Aim of these runs: find the share of O replaced by S at which the volume per atom of Ag2O (Pn-3m) comes to 20.387 Å³ within 0.400 Å³. Method: PBE, program: the unnamed code. My calculations are restricted to 0, 25, 50, 75 and 100 %, so the answer has to come from those runs.

Run 1, at 75 %, gives 24.727 Å³.

The value is above the target, but one point is not enough to know which way to go. At 50 % I get 22.241 Å³.

Taking the last two points as a straight line puts the target at roughly 31 %, so I go to 25 %, the nearest setting. It gives 20.516 Å³.

That is inside the tolerance, and I need no further runs.